The question here is which strain along [100] under uniaxial stress brings the mean nearest-neighbour distance of HfSi2GeO8 (Pmmm) to 1.8503 Å, within 0.0006 Å. I ran PET-OMAD-S in UPET to find it. The available runs cover 0, +1.2, +2.4 and +3.6 % and nothing in between.

The first run, at 0 %, gives 1.8441 Å. With the value too low, I used what is known from physics: stretching a crystal usually moves its atoms apart. That pointed me to +2.4 %, and the run gave 1.8492 Å. Right direction, but not far enough. At +3.6 % the result is 1.8521 Å. I found no setting that works. +2.4 % and +3.6 % are neighbouring settings, and the target of 1.8503 Å lies between their results, but neither result is within the tolerance. The closer one is +2.4 %, at 1.8492 Å. A straight line between the two results reaches the target at about +2.9 %.